## Screening crystals of three elements for a target value of effective electron mass

Among 11 crystals of three elements, we look for one whose effective electron mass comes to 1.8 mₑ within 0.1 mₑ, calculating the effective electron mass with PBEsol in SIESTA for one candidate after another.

The table below gives the minimum direct gap of every candidate, taken from earlier calculations.

<table>
<tr><th>candidate</th><th>structure</th><th>minimum direct gap (eV)</th></tr>
<tr><td>K2PtI6</td><td>P4/mnc</td><td>0.70</td></tr>
<tr><td>Zr3HfO8</td><td>Cm</td><td>4.56</td></tr>
<tr><td>TaFeSb</td><td>half-Heusler</td><td>1.44</td></tr>
<tr><td>Sr2ZnN2</td><td>I4/mmm</td><td>0.67</td></tr>
<tr><td>NaRhO2</td><td>R-3m</td><td>1.33</td></tr>
<tr><td>Zr3HfO8</td><td>I-42m</td><td>4.02</td></tr>
<tr><td>KScF4</td><td>I-4m2</td><td>5.94</td></tr>
<tr><td>NbInC2</td><td>P6_3mc</td><td>1.24</td></tr>
<tr><td>Ge3Sn3N8</td><td>Pm</td><td>0.68</td></tr>
<tr><td>LaPS4</td><td>I-4</td><td>1.85</td></tr>
<tr><td>YNbO4</td><td>P2/c</td><td>3.63</td></tr>
</table>

Earlier results for crystals of three elements show that those with a larger minimum direct gap mostly have a larger effective electron mass as well, and this guides the choice among the candidates.

The search starts with TaFeSb, and the result is 0.3 mₑ. To raise the result, a crystal with a larger minimum direct gap is chosen, namely Zr3HfO8 (Cm) at 4.56 eV, and it yields 2.3 mₑ. A linear estimate through the last two points gives a minimum direct gap of about 3.78 eV for the target. The remaining candidate closest to this is YNbO4, with 3.63 eV, and the calculation gives 1.8 mₑ. This meets the target 1.8 mₑ within the tolerance, and the search among the crystals concludes after three runs.